Solution sheet: biaxial strain in the (010) plane and the density of ZrPbS3 (Pnma)

We look for the biaxial strain in the (010) plane that brings the density of ZrPbS3 (Pnma) to 5.46 g/cm³. A deviation of 0.02 g/cm³ is allowed. The method is PBE, in Quantum ESPRESSO. The available settings are -3.6, -2.4, -1.2 and 0 %, and no others.

Start at 0 %. The result is 5.23 g/cm³.
The current value is too low. Physics tells us that stretching a crystal usually lowers its density. This points to -2.4 %, which gives 5.45 g/cm³.
This meets the target 5.46 g/cm³. No further runs are needed.